### Dependence of the transverse strain of GaInSb2 (P-4m2) on strain along [100] under uniaxial stress

Calculations with PET-OMat-S in UPET were used to establish at which strain along [100] under uniaxial stress the transverse strain of GaInSb2 (P-4m2) comes to -0.42 %, with a tolerance of 0.04 %. Only the settings -1.6, -0.8, +0.8 and +1.6 % can be used for the runs.

The first setting tested was -0.8 %, giving 0.22 %. As the result is too high and a crystal that is stretched in one direction usually shrinks across it, the search was moved accordingly. With +0.8 %, -0.20 % was obtained.

Joining the last two results by a straight line puts the target at roughly +1.64 %. At +1.6 %, the nearest available setting, the result was -0.41 %. This is within the tolerance of the target, and the search was ended after three runs.